Calculations with MS-PBEl in VASP serve to establish the pressure at which Se2C (Pa-3) attains an effective hole mass of 0.874 mₑ, within 0.020 mₑ. Structural relaxation preceded the calculations and was carried out with r2SCAN+rVV10. The available runs are restricted to the settings 0, 0.5, 1, 1.5 and 2 GPa.

The initial run is made at 0 GPa and gives 1.227 mₑ. Because the initial run was made at the extreme setting and its value was too high, the search could continue in one direction only. At 1 GPa the value is 1.005 mₑ. A linear estimate from the last two runs places the target near 1.59 GPa. The closest setting available, 1.5 GPa, yields 0.936 mₑ. A straight line through the last two runs reaches the target at about 1.95 GPa. The nearest available setting is 2 GPa, which gives 0.880 mₑ. The value is within the tolerance of the target, so the search stops here, after four runs in total.

A record of all runs, in the sequence performed, is given in the table below.

| pressure (GPa) | hole mass (mₑ) |
|---|---|
| 0 | 1.227 |
| 1 | 1.005 |
| 1.5 | 0.936 |
| 2 | 0.880 |